Among 10 crystals of three elements, we want the one whose effective hole mass lies within 0.02 mₑ of 0.34 mₑ. We calculate the effective hole mass for one candidate at a time with PBE+D3(BJ), using VASP 6.6.1.

For each candidate we already have the minimum direct gap from previous calculations, as listed here:

| candidate | structure | minimum direct gap (eV) |
|---|---|---|
| W4SeS7 | P3m1 | 1.399 |
| CdSn3O4 | P4mm | 1.193 |
| Zr2Hf3S10 | C2/m | 0.916 |
| Mo2SeS3 | P-3m1 | 1.582 |
| WMoSe4 | P-3m1 | 1.316 |
| In4Se3S | P-6m2 | 0.331 |
| TiPbN2 | P3m1 | 0.469 |
| SbSeS | C2/m | 0.906 |
| Bi2SeO5 | Aem2 | 2.877 |
| Be2AsI | P3m1 | 2.008 |

Earlier results for crystals of three elements show that those with a larger minimum direct gap mostly have a larger effective hole mass. We use this to guide the choice of the next candidate.

1. The first candidate is In4Se3S, and its effective hole mass comes out at 0.12 mₑ.
2. Too low. We move to a crystal with a larger minimum direct gap, namely SbSeS (0.906 eV), which gives 0.35 mₑ.

This crystal falls within the tolerance of the target, so the search ends with it.